Matching a target density in CrSi2 (P6_222) through the pressure

Using PET-OMAD-S in UPET 0.3.1, I searched for the pressure at which CrSi2 (P6_222) has a density of 5.16 g/cm³, within 0.01 g/cm³. Keep in mind that calculations could only be done for 0, 1.5, 3 and 4.5 GPa.

First try: 4.5 GPa, which gives 5.27 g/cm³. So far the result is too high, and pressure raises the density. That points to 1.5 GPa, and running it gave 5.20 g/cm³. The last two results, joined by a straight line, hit the target at roughly -0.2 GPa. So next is 0 GPa, giving 5.16 g/cm³. With that, the target is met within tolerance and no further runs are needed.